Which biaxial strain in the (0001) plane gives AlGa2As3 (P3m1) the volume per atom we want

I ran PBEsol in VASP 6.6.1 to find the biaxial strain in the (0001) plane at which AlGa2As3 (P3m1) reaches a volume per atom of 22.262 Å³. The tolerance was 0.080 Å³. The settings available to me are -1.5, 0, +1.5 and +3 %, and nothing in between.

At 0 %, the first result is 22.766 Å³. Right now the value is too high. Since stretching a crystal usually gives it more volume, I moved to -1.5 %. The value there is 22.252 Å³. This one is within the tolerance. The search is finished. An interpolation between the runs places exactly 22.262 Å³ near -1.47 %.